Using Quantum ESPRESSO with PBEsol, runs at several settings were made to find the share of Se replaced by Cl at which the lattice parameter a of ZnCdSe2 (P3m1) is 4.238 Å, within 0.005 Å. Only the settings 0, 5.56, 12.5 and 25 % were available for the runs.

I started with a run at 0 %, which gives 4.126 Å. A value below the target was obtained in the first run, which used a setting at one end of the range. The search is therefore continued on the one remaining side, with 12.5 %. The result is 4.180 Å. From a linear estimate based on the last two runs, the target should be reached at about 25.9 %. Running at the nearest available setting, 25 %, gives 4.236 Å. As this falls within the allowed deviation from 4.238 Å, the search stopped here, having taken three runs in total.